Finding the pressure that gives Li2AsCl (P-6m2) a target change in volume per atom

Target: a change in volume per atom of -14.00 % for Li2AsCl (P-6m2), to within 0.60 %, by varying the pressure. Calculations were done with r2SCAN in the unnamed plane-wave code. Only 2, 4, 6 and 8 GPa can be used as settings for the runs.

Starting at 2 GPa, we obtain -5.85 %. Starting from an extreme setting gave a value above the target. That leaves only the settings on one side, and 6 GPa comes next, at -13.91 %. That meets the tolerance, and the search finishes after two runs.